Using PBE+D3(BJ) in GPAW with local orbitals, we search for the number of layers that gives MgCl2 (R-3m) an electron affinity of 2.66 eV, within 0.02 eV. At settings other than 1, 2, 3 and 4 layers, no runs could be done.

The search begins at 1 layer, and the result there is 2.17 eV.

With the first run at the limit of the range and its value too low, only the settings on the far side were left to try. 3 layers came next and gave 2.59 eV.

The value approached the target but did not reach it, so 4 layers is tried next and gives 2.65 eV.

This meets the target within the tolerance, which ended the search.